Candidate crystals that contain tungsten for a prescribed density

Which of 10 crystals that contain tungsten has a density of 10.1 g/cm³, within 0.3 g/cm³? Calculations with PBE in VASP are run for one candidate at a time. The table below lists the candidates together with their mean atomic mass, which is already known.

```
candidate  structure  mean atomic mass (u)
WSi4B          F-43m                 51.16
W2Sb            Pnnm                163.15
W3N2           P-62m                115.91
TiW3          P6/mmm                149.85
RuWO4             Cm                 58.15
WTeS4          F-43m                 73.28
Zr3W4Se         P4mm                136.00
Ir3W        P6_3/mmc                190.12
W2BiN4        I4/mmm                 90.38
Ti2WSi4       I4/mmm                 55.99
```

Earlier results for crystals that contain tungsten show that a higher mean atomic mass mostly goes with a higher density. This trend guides the choice of candidates. The first candidate is WTeS4. Its density comes out as 7.1 g/cm³. This result is too low. A crystal with a higher mean atomic mass is taken next. This is W3N2, with a mean atomic mass of 115.91 u, and it gives 13.2 g/cm³. A straight line through the last two results puts the target at a mean atomic mass of about 94.25 u. Of the remaining candidates, W2BiN4 comes nearest, with 90.38 u. It gives 12.7 g/cm³. The search ends without a match. The results so far and the rule that guided the search put the mean atomic mass of the wanted crystal between 73.28 u and 90.38 u. None of the untried candidates falls in that range. The closest result was that of W2BiN4, at 12.7 g/cm³.